## Screening crystals that contain tin for a chosen minimum direct gap

There are 12 crystals that contain tin to choose from. We want a minimum direct gap of 1.138 eV, with a tolerance of 0.060 eV. VASP computes one candidate at a time with r2SCAN. The structures used here come from a relaxation with r2SCAN+rVV10.

For every candidate, the mean atomic mass is already known. It is listed below.

\begin{tabular}{lrr}
\hline
candidate & structure & mean atomic mass (u) \\
\hline
SnSe & Pnma & 99 \\
SiSnC2 & P-6m2 & 43 \\
SnTe & Pnma & 123 \\
GeSnSb4Te8 & C2/m & 121 \\
SnSe & P4/nmm & 99 \\
Ge5Sn3Se8 & P1 & 84 \\
SnSe & Cmcm & 99 \\
GeSnTeSe & Pm & 99 \\
CdSn5S6 & Pm & 75 \\
SnPbSe2 & Amm2 & 121 \\
Sn2OF2 & C2/m & 58 \\
GeSnS3 & P2\_1/c & 58 \\
\hline
\end{tabular}

Earlier results for crystals that contain tin show a pattern. Those with a higher mean atomic mass mostly have a smaller minimum direct gap. This guides the choice.

The search begins with Sn2OF2. It gives 2.731 eV. The result lies above the target. So we move to a higher mean atomic mass. GeSnSb4Te8, with 121 u, gives 0.403 eV. The value falls short of the target. We pick a lower mean atomic mass. Ge5Sn3Se8 has 84 u and yields 1.089 eV. This crystal fits. The search is complete after three runs.